At which pressure does the mean nearest-neighbour distance of OsB2 (Pmmn) reach 1.9194 Å, within 0.0010 Å? This is determined by calculations with r2SCAN in GPAW. Runs are possible only at the following settings: 0, 4, 8 and 12 GPa.

At 12 GPa, 1.9120 Å is obtained. The value so far is too low. Since pressure usually brings the atoms closer together, the next setting was taken on the side this indicates: 4 GPa, which gave 1.9266 Å. By a straight line through the two latest results, the target lies at about 7.9 GPa. The run at 8 GPa, nearest to it, gives 1.9191 Å. This meets the target of 1.9194 Å within the tolerance. No further runs were made.